The task is to find the biaxial strain in the (001) plane that gives Si5Sn (I-4m2) a volume per atom of 22.620 Å³, to within 0.080 Å³. The volume per atom is calculated with r2SCAN in VASP 6.6.1. Only the settings -3, -1.5, 0, +1.5 and +3 % can be computed.

The search starts at 0 %, where the value is 22.255 Å³.

The value so far is too low. It is known that stretching a crystal usually gives it more volume. The next setting is therefore +3 %, on the side this points to. It gives 23.066 Å³.

A linear estimate from the last two runs puts the target near +1.4 %. We run at +1.5 %, the closest available setting, and obtain 22.665 Å³.

The tolerance is satisfied. The search therefore ends.